Here's the question: at which biaxial strain in the (001) plane does the mean nearest-neighbour distance of HgCdSe2 (Cm) reach 2.630 Å, to within 0.001 Å? We answer it with PBEsol calculations in the unnamed code. Here the choice is fixed in advance: a run is possible at -1.5, -0.75, 0, +0.75 and +1.5 % and at no other setting.

We start at 0 % and get 2.640 Å.

We are too high at this point. The physics helps here: stretching a crystal usually moves its atoms apart. So we move to −1.5 %, and that gives 2.630 Å. Here the result is inside the tolerance, and the search is done after two runs.